Finding the right formation energy among crystals that contain yttrium

To find which of 11 crystals that contain yttrium has a formation energy of -2.0503 eV/atom within 0.1000 eV/atom, we run r2SCAN calculations in VASP 6.6.1, one candidate at a time.

The table below summarizes what earlier calculations give for the mean nearest-neighbour distance of each candidate.

```
candidate,mean nearest-neighbour distance (Å)
Y2Te2O (P-6m2),2.732
LuY3Al2O9 (P31m),2.013
YZrNO2 (Pmma),2.098
YNb (R-3m),3.209
Y2Mg3Sb4 (P-43m),2.932
Y3InP3N (P4/mmm),2.730
Y3GeN3O2 (Fmm2),2.053
Y2Zr2O7 (Fd-3m),2.135
Y5Ge3 (P6_3/mcm),2.956
Y2AlInN4 (P3m1),2.088
LiYTeO (P3m1),2.180
```

The choice is guided by earlier results for crystals that contain yttrium: those whose mean nearest-neighbour distance is larger mostly have a formation energy that is higher.

First up is Y2AlInN4, which gives -1.1797 eV/atom. That is too high, so we turn to a crystal with a smaller mean nearest-neighbour distance: LuY3Al2O9, whose mean nearest-neighbour distance is 2.013 Å. It gives -3.5787 eV/atom. A linear estimate from the last two results points to a mean nearest-neighbour distance near 2.061 Å. The nearest remaining candidate is Y3GeN3O2, at 2.053 Å, which yields -2.1284 eV/atom. So this crystal is the one sought, found in three runs.